I searched 17 films with (100) faces for a work function of 4.58 eV within 0.05 eV. The work function of each candidate was computed individually with PBEsol in VASP 6.6.1. The table below lists the mean nearest-neighbour distance of each candidate, taken from earlier calculations.

```json
[
  {"candidate": "CoIrSi2(100)", "crystal structure": "P2_1", "film": "9.1 Å", "mean nearest-neighbour distance (Å)": 2.309},
  {"candidate": "BaSi(100)", "crystal structure": "Cmcm", "film": "5.0 Å", "mean nearest-neighbour distance (Å)": 2.766},
  {"candidate": "Ni6Pt(100)", "crystal structure": "C2/m", "film": "15.0 Å", "mean nearest-neighbour distance (Å)": 2.434},
  {"candidate": "Si3GeC2(100)", "crystal structure": "I-4m2", "film": "4.9 Å", "mean nearest-neighbour distance (Å)": 1.950},
  {"candidate": "Ni4Pd(100)", "crystal structure": "C2/m", "film": "10.8 Å", "mean nearest-neighbour distance (Å)": 2.408},
  {"candidate": "FeBiI(100)", "crystal structure": "Pmn2_1", "film": "5.6 Å", "mean nearest-neighbour distance (Å)": 2.516},
  {"candidate": "YSc3InN5(100)", "crystal structure": "–", "film": "10 Å, In at the surface", "mean nearest-neighbour distance (Å)": 2.159},
  {"candidate": "TiSi(100)", "crystal structure": "Cmmm", "film": "10.8 Å", "mean nearest-neighbour distance (Å)": 2.607},
  {"candidate": "GaNiIrBi(100)", "crystal structure": "Pmn2_1", "film": "7.8 Å", "mean nearest-neighbour distance (Å)": 2.486},
  {"candidate": "CaNiAgP2(100)", "crystal structure": "I-4m2", "film": "6.1 Å", "mean nearest-neighbour distance (Å)": 2.440},
  {"candidate": "TiVO4(100)", "crystal structure": "Cmmm", "film": "6.4 Å", "mean nearest-neighbour distance (Å)": 1.819},
  {"candidate": "GaNi2Sb(100)", "crystal structure": "Pmn2_1", "film": "7.3 Å", "mean nearest-neighbour distance (Å)": 2.401},
  {"candidate": "CoNiPt(100)", "crystal structure": "P4/nmm", "film": "6.6 Å", "mean nearest-neighbour distance (Å)": 2.414},
  {"candidate": "NiAs2(100)", "crystal structure": "Pnnm", "film": "9.5 Å", "mean nearest-neighbour distance (Å)": 2.280},
  {"candidate": "TiMoSi3Ge(100)", "crystal structure": "C2", "film": "6.2 Å", "mean nearest-neighbour distance (Å)": 2.526},
  {"candidate": "ZnNiAs2Te2(100)", "crystal structure": "Pmn2_1", "film": "6.5 Å", "mean nearest-neighbour distance (Å)": 2.416},
  {"candidate": "Th2Co3RuAs4(100)", "crystal structure": "–", "film": "8 Å, Ru at the surface", "mean nearest-neighbour distance (Å)": 2.435}
]
```

Earlier results for films with (100) faces show that those with a larger mean nearest-neighbour distance mostly have a smaller work function, and I used this to guide the choice.

1. A first calculation for TiMoSi3Ge(100) gave 4.41 eV.
2. This is too low, so I turned to a crystal with a smaller mean nearest-neighbour distance: CaNiAgP2(100), whose mean nearest-neighbour distance is 2.440 Å. It gave 4.06 eV.
3. The result for CaNiAgP2(100) moved away from the target, against the rule of thumb, so the mean nearest-neighbour distance is not all that counts. To bring the value up, I chose CoIrSi2(100), whose mean nearest-neighbour distance is smaller at 2.309 Å. Its result was 4.85 eV.
4. A straight line through the last two results put the target at a mean nearest-neighbour distance of about 2.354 Å. Of the remaining candidates, GaNi2Sb(100) came nearest (2.401 Å) and gave 4.58 eV.

This crystal is the one that was sought, and the search ended after four runs.